Target change in volume per atom in tin-doped crystals that contain selenium: candidate search

Search among 15 tin-doped crystals that contain selenium for a change in volume per atom of -0.9 %, within 0.1 %. Method: r2SCAN+rVV10 in the unnamed plane-wave code, one candidate per run.

Previously calculated distances to the site's neighbours of the candidates are as follows.

```
candidate	crystal structure	defect	mean distance to neighbours (Å)
Ga3InTeSe3	P3m1	Sn-doped, cell of 32 atoms	2.6475
GaIn3Se4	P3m1	Sn-doped, cell of 32 atoms	2.7515
Ge2Sb4Te7Se	Cm	Sn-doped, cell of 28 atoms	3.0721
InCuSe2	I-42d	Sn-doped, cell of 32 atoms	2.7176
GeSe	Pnma	Sn-doped, cell of 32 atoms	2.7207
Zn2GaAgSe4	I-42m	Sn-doped, cell of 32 atoms	2.6758
GeSe2	I-42d	Sn-doped, cell of 48 atoms	2.8009
GaCuHg2Se4	I-4	Sn-doped, cell of 40 atoms	2.6347
BiSbTe2Se	P1	Sn-doped, cell of 30 atoms	2.9858
ZnSe	wurtzite	Sn-doped, cell of 36 atoms	2.6107
SrAgBiSe3	P2_1/m	Sn-doped, cell of 24 atoms	2.8844
HgSe	P3_221	Sn-doped, cell of 24 atoms	2.8690
InSe	P6_3/mmc	Sn-doped, cell of 32 atoms	2.7639
Cu3PSe4	Pmn2_1	Sn-doped, cell of 32 atoms	2.5380
Ge3Sb2Se6	R3m	Sn-doped, cell of 33 atoms	2.9247
```

For tin-doped crystals that contain selenium, earlier results indicate that changes in volume per atom mostly fall as distances to the site's neighbours rise. Candidates are chosen accordingly.

Sn-doped HgSe is calculated first: -0.5 %. A candidate with a larger distance to the site's neighbours should bring the value down. The next one is Sn-doped SrAgBiSe3, whose distance to the site's neighbours is 2.8844 Å, and it gives -0.8 %. With a target of -0.9 %, this crystal meets the criterion, and no further crystals are needed.